To find the share of In replaced by Lu for which the density of GaIn3O6 (R3) is 7.135 g/cm³ (within 0.100 g/cm³), I ran a series of PBEsol calculations in VASP. Only 0, 33.3, 66.7 and 100 % can be used as settings.

Starting at 33.3 %, I obtain 7.856 g/cm³. This is above the target, and a single run does not show which way to go, so I made a second run at 66.7 %. It gives 8.646 g/cm³. A linear estimate from the last two points gives about 3 %, so I chose the nearest available setting, 0 %. This yields 7.092 g/cm³. The value is within the tolerance, so the search was complete after three runs.